### Finding the strain along [0001] under uniaxial stress that gives LiTaO3 (R3c) a chosen minimum direct gap

For LiTaO3 (R3c), we search for the strain along [0001] under uniaxial stress at which the minimum direct gap equals 5.71 eV within 0.01 eV. All runs use HSE06@PBE in GPAW 26.7.0. Before these calculations, PBEsol relaxes the crystal structures. The set of possible settings consists of -1.6, -0.8, 0, +0.8 and +1.6 % and nothing in between.

The first run, at -1.6 %, gives 5.79 eV.

The run at the extreme setting returns a value above the target. This leaves settings on one side only, and the next candidate there is 0 %. It yields 5.73 eV.

A linear estimate puts the target at about +0.53 %. The closest available setting is +0.8 %, which yields 5.71 eV.

This matches the target 5.71 eV within the tolerance, so no further run is needed. The search uses three runs.